### Selection from crystals that contain tantalum by density of states near the Fermi level

The question was which of 12 crystals that contain tantalum has a density of states near the Fermi level of 0.233 states/eV per atom, within 0.030 states/eV per atom. The density of states near the Fermi level was calculated with PBEsol in VASP 6.6.1, for one candidate at a time. From earlier calculations, the following values of volume per atom are available for the candidates:

```
candidate  structure  volume per atom (Å³)
TaAlW5Mo         R3m                15.743
Ta3Si5        P4/mmm                14.855
TaNb3N4         P3m1                12.843
TaWN          P4/nmm                12.287
Ta4CN3         P-3m1                10.797
Ta2NbCN2       P-6m2                10.846
TiTaVN3          P-6                10.235
TaNbN2        P4/mmm                10.491
Ta5W            P2/m                17.279
TaGaP          P-62m                15.398
Ta2AlIr         Pmmm                15.858
TaRhRu2       P4/mmm                14.283
```

The candidates were chosen with the help of earlier results for crystals that contain tantalum, in which a larger volume per atom mostly goes together with a higher density of states near the Fermi level.

The first calculation was done for Ta2NbCN2 and gave a density of states near the Fermi level of 0.398 states/eV per atom.

Too high a result was obtained, and the next candidate, TiTaVN3, was picked for its smaller volume per atom of 10.235 Å³. Its result is 0.256 states/eV per atom.

With this value the target of 0.233 states/eV per atom is reached within the tolerance, and this crystal was taken as the answer after two runs.